Among 11 crystals of space group R3, a crystal with a formation energy of -0.973 eV/atom within 0.080 eV/atom is sought. The formation energy is calculated for one candidate at a time, with PBE+D3(BJ) in CP2K. Values of mean nearest-neighbour distance from earlier calculations are available for all candidates. They are given below.

```
candidate   mean nearest-neighbour distance (Å)
MgZnSn2O6                                  2.05
Li3SI                                      2.49
Ag3SI                                      2.62
AlGa2InSe6                                 2.54
LuAl2GaO6                                  1.94
AlGa2InO6                                  1.94
CdGeCl6                                    2.38
Al2GaInO6                                  1.92
AlGa2InS6                                  2.39
Sn3SeS5                                    2.61
MgCdSn2O6                                  2.09
```

Among crystals of space group R3, a larger mean nearest-neighbour distance has mostly gone with a higher formation energy in earlier results. The choice of candidate is guided by this. Calculation of the first candidate, AlGa2InS6, yields -0.829 eV/atom. As the last value lies above the target, CdGeCl6, with a smaller mean nearest-neighbour distance of 2.38 Å, follows. It yields -1.019 eV/atom. The target of -0.973 eV/atom is met, so this is the crystal that was looked for.